The task is to find the biaxial strain in the (001) plane at which Ni3O4 (Fd-3m) has a minimum optical phonon frequency of 176.79 cm⁻¹, give or take 1.00 cm⁻¹. We use PBEsol in the unnamed plane-wave code and try one setting after another. Only 0, +1, +2 and +3 % are available as settings for the runs, and any answer must be chosen from among them.

The first run is made at +3 % and gives a value of 156.58 cm⁻¹. Since the first run sat at the edge of the available settings and its value was too low, all remaining candidates lie on one side. Of these, +2 % comes next, and it gives 165.15 cm⁻¹. Using a straight line through the last two points, we estimate that the target lies at about +0.6 %. The run at +1 %, the nearest available setting, yields 171.71 cm⁻¹. The last two runs define a straight line that crosses the target at around +0.2 %. At 0 %, the closest setting to that, the result is 176.29 cm⁻¹. This is close enough to 176.79 cm⁻¹ to count as a match, so no further runs are needed. In total we made four runs.

All the runs from this walk-through are gathered in the next table, listed from first to last.

| strain (%) | min. optical phonon at Γ (cm⁻¹) |
|---|---|
| 3 | 156.58 |
| 2 | 165.15 |
| 1 | 171.71 |
| 0 | 176.29 |